### How the biaxial strain in the (0001) plane controls the volume per atom of NiS (NiAs type)

In this exercise we ask at which biaxial strain in the (0001) plane the volume per atom of NiS (NiAs type) reaches 12.28 Å³, within 0.02 Å³. We answer the question with LDA calculations in Quantum ESPRESSO 7.5. The set of possible settings is fixed: runs can be made at -1, 0, +1 and +2 %, but not at any other value.

As a starting point we take +2 %, and the result is 12.68 Å³. Our current result is too high, and we know that stretching a crystal usually gives it more volume. This tells us which side of the range to search, and the next run, with +1 %, gives 12.54 Å³. If we draw a straight line through the two most recent results, it meets the target near -0.9 %. We therefore run at -1 %, the closest setting we can use, and get 12.29 Å³. This lies within the tolerance of the target, so the search ends here.